## Band gap of crystals of space group I-42m that contain selenium: search for a target value

Calculations with HSE06 in VASP 6.6.1 determine the band gap of 10 crystals of space group I-42m that contain selenium, one at a time, until one comes to 2.2 eV, within 0.1 eV. All calculations use crystal structures relaxed previously with r2SCAN.

Below, each candidate is listed with its known mean atomic mass.

```
candidate   mean atomic mass (u)
Cu2HgSiSe4                  84.0
MgGa2Se4                    68.5
Ag2HgGeSe4                 100.6
MgAl2Se4                    56.3
CdCu2SnSe4                  84.3
Cu3AsSe4                    72.7
CaCu2GeSe4                  69.5
MgIn2Se4                    81.4
HfZnCu2Se4                  85.9
Zn2AlAgSe4                  72.7
```

The choice among crystals of space group I-42m that contain selenium is guided by earlier results. Within crystals of space group I-42m that contain selenium, a higher mean atomic mass mostly comes with a smaller band gap.

First, Cu3AsSe4 is calculated: 0.0 eV. Too low, so the search moves to a lower mean atomic mass. MgAl2Se4, with 56.3 u, gives 3.1 eV. Since the value is above the target, MgGa2Se4 is chosen for its higher mean atomic mass of 68.5 u. Its result is 2.2 eV. The search ends with this crystal, which meets the target of 2.2 eV after three runs.